### Search among crystals that contain rhodium for a specified degree of spin polarisation near the Fermi level

A crystal with a degree of spin polarisation near the Fermi level of 46.67 %, within 2.00 %, was searched for among 10 crystals that contain rhodium. To this end, the degree of spin polarisation near the Fermi level was computed with the unnamed plane-wave code, using PBE, for one candidate at a time.

Values of the mean atomic mass, available for all candidates beforehand, are collected below.

```
candidate          mean atomic mass (u)
CoRh (R-3m)                          81
Ni2Pd2Rh3 (R3m)                      91
MnRh2Sn (Heusler)                    95
Co9Rh (Amm2)                         63
Al2CoRh (P4/mmm)                     54
CoRh (WC type)                       81
Co4Ni2Rh (R3m)                       65
Co3Rh3WMo (P-4m2)                    96
NiCuRh (Fmm2)                        75
MnRh2Ge (Heusler)                    83
```

Earlier results for crystals that contain rhodium show that those with a higher mean atomic mass mostly have a lower degree of spin polarisation near the Fermi level. This trend was used to guide the choice of candidates.

The calculation for Co3Rh3WMo, chosen as the first candidate, yielded 0.84 %. The value being below the target, the next candidate was Co4Ni2Rh, which has a lower mean atomic mass (65 u). It gave 62.80 %. According to a linear estimate, the target corresponded to a mean atomic mass of about 73 u. The next candidate was NiCuRh (75 u), which gave 39.59 %. The search did not yield the wanted crystal. According to the rule followed and the results collected, its mean atomic mass should lie between 65 u and 75 u. No candidate that remains untried has a mean atomic mass in this interval. The closest result was obtained for NiCuRh, for which 39.59 % was computed.